# Choosing from phosphorus-doped crystals that contain sulfur by substitution energy

The target is a substitution energy of -0.5 eV, within 0.1 eV, among 15 phosphorus-doped crystals that contain sulfur. Each candidate's substitution energy is calculated in turn with MACE-MPA-0 in MACE 0.3.16. For each candidate, the distance to the site's neighbours is known from previous calculations:

| candidate | crystal structure | defect | mean distance to neighbours (Å) |
|---|---|---|---|
| Cd3Hg2Se2S3 | R3m | P-doped, cell of 40 atoms | 2.51 |
| RbYSO | Pmm2 | P-doped, cell of 32 atoms | 2.68 |
| SiSeS | – | P-doped, sheet, cell of 36 atoms | 2.31 |
| Zn5TeSe2S2 | Imm2 | P-doped, cell of 30 atoms | 2.31 |
| HfTiS4 | Pc | P-doped, cell of 24 atoms | 2.44 |
| Cu3AsS4 | Pmn2_1 | P-doped, cell of 32 atoms | 2.12 |
| NbSeS | – | P-doped, sheet, cell of 36 atoms | 2.56 |
| CdHgTeS | P2 | P-doped, cell of 24 atoms | 2.58 |
| PbS | I4/mmm | P-doped, −0.5% biaxial strain in the (001) plane, cell of 32 atoms | 2.92 |
| CuAsS | Pnma | P-doped, cell of 48 atoms | 2.32 |
| Cd6SeS5 | P-3m1 | P-doped, cell of 36 atoms | 2.71 |
| Ba2CuHgS4 | P4/mmm | P-doped, cell of 32 atoms | 2.34 |
| Hg2TeS | R3m | P-doped, cell of 28 atoms | 2.50 |
| Pb4SeS3 | R-3m | P-doped, cell of 32 atoms | 2.94 |
| MnS | R-3m | P-doped, cell of 28 atoms | 2.48 |

The choice of candidates rests on earlier results for phosphorus-doped crystals that contain sulfur: those with a larger distance to the site's neighbours mostly have a higher substitution energy.

The search begins with P-doped CuAsS, whose substitution energy is 0.0 eV. Since the value is too high, the next choice is P-doped Cu3AsS4, whose distance to the site's neighbours is smaller at 2.12 Å. The result is -0.5 eV. This is the crystal in question. The search is finished after two runs.